Using UPET with PET-MAD-S 1.6, we determine the strain along [001] under uniaxial stress at which the mean nearest-neighbour distance of CaZrIn10Rh2 (Pmmm) comes to 2.8317 Å, allowing a tolerance of 0.0010 Å. Runs are limited to -3.6, -2.4, -1.2 and 0 %, and no intermediate settings are available.

We begin at 0 %, which gives 2.8553 Å.

Physically, stretching a crystal usually moves its atoms apart. As the value so far is too high, the next run was made with -1.2 %, which yields 2.8482 Å.

Drawing a straight line through the two most recent points gives about -4.0 % for the target. The closest setting we can use is -3.6 %, and it yields 2.8321 Å.

This lies within the tolerance, and the search is complete after three runs in total.